**A target band gap among crystals of space group Pm that contain sulfur**

Let's search 9 crystals of space group Pm that contain sulfur for one whose band gap comes to 0.588 eV, within 0.020 eV, calculating one candidate at a time with LDA in GPAW 26.7.0. Just so it's clear where the structures come from, they had been relaxed with r2SCAN+rVV10 beforehand, not with the method used for these values.

The table gives the mean atomic mass for all the candidates, known beforehand.

```
candidate,mean atomic mass (u)
Pb4TeSe2S,143
Sn4TeSeS2,93
WMo3Se3S5,72
Ta3WTe7S,138
Sn4Se3S,93
HfSeS,97
Cd4Te2SeS,102
Pb4TeSeS2,137
SnSeS,77
```

So for crystals of space group Pm that contain sulfur, earlier results say the mean atomic mass and the band gap mostly move in opposite directions. A higher mean atomic mass tends to mean a smaller band gap, and we pick on that basis. First up is WMo3Se3S5, at 0.794 eV. The value is too high. A crystal with a higher mean atomic mass is taken next, Sn4Se3S (93 u), and gives 0.594 eV. This is the crystal that meets 0.588 eV, and we stop.